# AlCu2Au (Heusler): pressure required for a given maximum zone-centre phonon frequency without LO shift

For AlCu2Au (Heusler), the maximum zone-centre phonon frequency without LO shift is to be brought to 257.60 cm⁻¹, within 1.00 cm⁻¹, by choice of pressure. Each run is a calculation with r2SCAN in the unnamed code. Only the following settings are available for calculation: 0, 2.5, 5 and 7.5 GPa.

First run: 0 GPa, result 240.20 cm⁻¹.

The first run, made at the end of the available range, gave too low a value. This leaves the settings on one side only. Of these, 2.5 GPa is next, and it yields 248.93 cm⁻¹.

A straight line through the last two runs reaches the target at about 5.0 GPa. The nearest available setting is 5 GPa, which gives 257.09 cm⁻¹.

The tolerance is met, so no further run is needed.